## Which of the crystals that contain nitrogen reaches the wanted elastic constant C13

The aim here is to find which of 8 crystals that contain nitrogen has an elastic constant C13 of 112.58 GPa within 5.00 GPa, calculating the elastic constant C13 with PET-OMat-S in UPET for one candidate at a time.

Previous calculations supply the volume per atom for all candidates, listed in the table that follows.

```
candidate          volume per atom (Å³)
Al2B2SbN3 (P3m1)                  11.40
TaNb4C2N3 (P-6m2)                 11.34
TiVMo2N4 (P-6m2)                   9.68
NbSiCN (R3m)                       9.72
InBAsN (P3m1)                     15.27
TiTaNb4N6 (P3m1)                  10.83
Y4TaN5 (I4)                       13.78
Hf2CrMoN4 (P4mm)                  10.74
```

Among crystals that contain nitrogen, a larger volume per atom has mostly gone along with a lower elastic constant C13 in earlier results, which served as a guide in this search.

TaNb4C2N3 is taken first, and its elastic constant C13 comes to 152.15 GPa. To bring the value down, the search moves to a larger volume per atom and takes Y4TaN5 (13.78 Å³), which gives 70.71 GPa. The value is too low, which points to a crystal with a smaller volume per atom, and Al2B2SbN3, whose volume per atom is 11.40 Å³, yields 112.88 GPa. That matches 112.58 GPa within the tolerance, so this crystal is the one being looked for.